Selecting from crystals of space group Pm-3m that contain oxygen by elastic constant C11

Among 11 crystals of space group Pm-3m that contain oxygen, which reaches an elastic constant C11 of 444.9 GPa to within 10.0 GPa? Calculations with UPET at the PET-OMat-S level, one crystal at a time, decide it.

Each candidate's mean nearest-neighbour distance, from earlier calculations:

| candidate | mean nearest-neighbour distance (Å) |
|---|---|
| Ca3TaO4 | 2.3491 |
| MnCd3O4 | 2.3622 |
| SrEu3O4 | 2.5571 |
| TiO | 2.0360 |
| CdSn3O4 | 2.5189 |
| SbO | 2.3339 |
| NbO | 2.1310 |
| SrCd3O4 | 2.4472 |
| CdCu3O4 | 2.2111 |
| Ba3SrO4 | 2.7652 |
| SrCo3O4 | 2.2969 |

Earlier results for crystals of space group Pm-3m that contain oxygen show that those with a larger mean nearest-neighbour distance mostly have a lower elastic constant C11, which guides the choice.

We start with MnCd3O4, which gives 183.9 GPa. Below the target, hence TiO next, whose mean nearest-neighbour distance of 2.0360 Å is smaller. Result: 445.6 GPa. The result is within tolerance, so this is the crystal sought, and the search ends after two runs.